Using LDA in GPAW 26.7.0 with local orbitals, we search for the pressure at which the band gap of H3C8N2O2 (P2_1) equals 1.034 eV, give or take 0.020 eV. Before these calculations, the structures were relaxed using r2SCAN+D3(BJ), which is not the method used for the values here. Since calculations could be done at 0, 1.5, 3, 4.5 and 6 GPa only, the question must be answered among these values.

We begin at 1.5 GPa and obtain 1.230 eV. Too high so far. Since one run alone does not show which way to go, a second one follows at 3 GPa, yielding 1.151 eV. We are closer but not there yet. Going further, to 4.5 GPa, yields 1.088 eV. A linear estimate based on the last two results gives about 5.8 GPa. The closest setting available is 6 GPa, and there the result is 1.044 eV. This lies within the tolerance, so 1.034 eV counts as reached after four runs in total.